Finding the right strain along [100] under uniaxial stress for a target minimum direct gap in AlGaIn4N6 (Cm)

My question here is simple: what strain along [100] under uniaxial stress brings the minimum direct gap of AlGaIn4N6 (Cm) to 0.943 eV, give or take 0.005 eV? To find out, I ran r2SCAN calculations in VASP. I could only run the calculations at -3.6, -2.4, -1.2 and 0 %, so the answer has to come from those settings.

I started at 0 % and got 1.007 eV.

At the edge of the available range, the first setting gives a value above the target. The search is thus restricted to one side. Setting -2.4 % is tried next and yields 0.940 eV.

That result lies within the tolerance, so two runs were all it took.

An interpolation between the runs suggests that exactly 0.943 eV is reached near -2.29 %.